I have 12 crystals of space group Cm to choose from, and I want one with a shear modulus of 91 GPa within 3 GPa. I compute the shear modulus for one candidate at a time, with MACE-MPA-0 in MACE 0.3.16.

Earlier calculations already provide the mean nearest-neighbour distance of each candidate. I list these values here.

```
candidate      mean nearest-neighbour distance (Å)
TaNbAs3P                                    2.5852
Si5GeSnC3                                   2.0221
Ga5As3P2                                    2.4240
ZrHfN2O                                     2.1359
AlGa2In9As12                                2.6030
Ge7SnPb4                                    2.6039
Al2In3As3N2                                 2.1959
Al2Ga4Sb2AsP3                               2.4463
Fe4Ni3PdB8                                  1.9453
Si2Ge3Pb                                    2.4642
Si13Ge                                      2.3687
In3CuAu2Sn6                                 2.8462
```

To choose the next candidate, I relied on earlier results for crystals of space group Cm: in these, a larger mean nearest-neighbour distance mostly comes with a lower shear modulus.

Starting with TaNbAs3P, I get 75 GPa for the shear modulus. The value is too low. So the next pick is Ga5As3P2, whose mean nearest-neighbour distance is smaller, at 2.4240 Å. It gives 39 GPa. The rule of thumb failed for Ga5As3P2, whose result moved away from the target. The mean nearest-neighbour distance alone does not settle it, so the search continues. Since the result is too low, I moved to Fe4Ni3PdB8, whose mean nearest-neighbour distance is smaller at 1.9453 Å. The result is 90 GPa. This is the crystal I was looking for, so the search ends after three runs.